The aim is to find, among 12 crystals that contain sulfur, one with a net spin moment per atom of 0.81 μB, to within 0.07 μB. The net spin moment per atom is calculated with r2SCAN in VASP 6.6.1, one candidate at a time. The table sets out the mean nearest-neighbour distance of every candidate, as known from earlier calculations.

| candidate | structure | mean nearest-neighbour distance (Å) |
|---|---|---|
| Rb2Co3S4 | Fmmm | 2.46 |
| VZnCu2S4 | I-4 | 2.27 |
| NdS | rock salt | 2.89 |
| V4FeS8 | F-43m | 2.30 |
| CrGe2SeS2 | Immm | 2.63 |
| Mn4Hg2SeS5 | P3m1 | 2.48 |
| CoCu2SiS4 | I-42m | 2.20 |
| MnAlSbS | R3m | 2.44 |
| Cr2CdS4 | spinel | 2.43 |
| GdS | zinc blende | 2.69 |
| CoS2 | Pa-3 | 2.17 |
| ScCr2CuS4 | P4/mmm | 2.33 |

Earlier results suggest that, within crystals that contain sulfur, the net spin moment per atom is mostly larger where the mean nearest-neighbour distance is larger. This informs the next choice. First comes VZnCu2S4. Its net spin moment per atom is 0.12 μB. Below target. Next is Cr2CdS4, whose mean nearest-neighbour distance is larger, at 2.43 Å. It returns 0.86 μB. That matches the target of 0.81 μB within the tolerance, so this is the crystal looked for, found after two runs.